## Finding the right biaxial strain in the (0001) plane for a chosen mean nearest-neighbour distance in W3MoSe6S2 (P3m1)

The goal is a mean nearest-neighbour distance of 2.498 Å for W3MoSe6S2 (P3m1), give or take 0.001 Å. The question is what biaxial strain in the (0001) plane gets there. We use GFN1-xTB calculations in tblite to find out. Runs were possible at a fixed set of settings only. These were -1.6, -0.8, 0, +0.8 and +1.6 %.

A first calculation at +1.6 % gives 2.509 Å.

It is known that stretching a crystal usually moves its atoms apart. With the value too high, the search turns to +0.8 %. The result there is 2.503 Å.

A straight line through the last two runs hits the target at about +0.13 %. The nearest available setting is 0 %. It gives 2.498 Å.

This is close enough to the target of 2.498 Å. The search stops after three runs.